**Looking through crystals of space group R3m for the right Young's modulus**

The task is to find which of 12 crystals of space group R3m has a Young's modulus of 31 GPa, within 3 GPa. We shall calculate the Young's modulus with MACE-MPA-0+D3(BJ) in MACE, taking one candidate after another.

Earlier calculations give the mean nearest-neighbour distance for every candidate, as shown here.

```json
[
  {"candidate": "Zn2Be3Cd2S7", "mean nearest-neighbour distance (Å)": 2.2033},
  {"candidate": "Sb2Te2S", "mean nearest-neighbour distance (Å)": 2.9043},
  {"candidate": "Mg4Zn3O7", "mean nearest-neighbour distance (Å)": 2.1153},
  {"candidate": "Sb3AsTe5S", "mean nearest-neighbour distance (Å)": 2.9197},
  {"candidate": "Zn2Cd2Te3Se", "mean nearest-neighbour distance (Å)": 2.6605},
  {"candidate": "Bi2Sb2Te5Se", "mean nearest-neighbour distance (Å)": 3.0407},
  {"candidate": "WS2", "mean nearest-neighbour distance (Å)": 2.4091},
  {"candidate": "AgBiSbI", "mean nearest-neighbour distance (Å)": 2.9453},
  {"candidate": "SbAsTe2Se", "mean nearest-neighbour distance (Å)": 2.8844},
  {"candidate": "KGdTeSe", "mean nearest-neighbour distance (Å)": 3.0579},
  {"candidate": "ZnSnSe2", "mean nearest-neighbour distance (Å)": 2.5500},
  {"candidate": "Zn2Al2CdO6", "mean nearest-neighbour distance (Å)": 1.9559}
]
```

Among crystals of space group R3m, a larger mean nearest-neighbour distance has mostly gone with a lower Young's modulus in earlier results, and this helps us decide what to try next.

We begin with Zn2Al2CdO6, which gives a Young's modulus of 115 GPa. That is too high, so we pick a crystal with a larger mean nearest-neighbour distance: ZnSnSe2, whose mean nearest-neighbour distance is 2.5500 Å. It gives 31 GPa. That falls within the tolerance, so the search among the crystals is complete.